How the biaxial strain in the (001) plane is chosen to give TiO2 (P4_2/mnm) a wanted band gap

For TiO2 (P4_2/mnm), a band gap of 1.93 eV is wanted, with a tolerance of 0.01 eV. The biaxial strain in the (001) plane is changed from run to run, and the band gap is calculated each time with PBE in GPAW 26.7.0. Calculations can be run only at the following settings: -1.2, 0, +1.2 and +2.4 %.

The first run is made at 0 %, and a value of 1.85 eV is obtained. So far the value is too low. One run is not enough to show which way to go, so the calculation is repeated at -1.2 %, giving 1.84 eV. Since the last step went the wrong way, a setting on the other side is tried next: +2.4 %. This gives 1.93 eV. At +2.4 %, 1.93 eV is obtained, which is close enough to 1.93 eV. In total, three runs were needed.

A complete list of the runs, in the order in which they were made, is given below.

```
strain (%)  band gap (eV)
0                    1.85
-1.2                 1.84
2.4                  1.93
```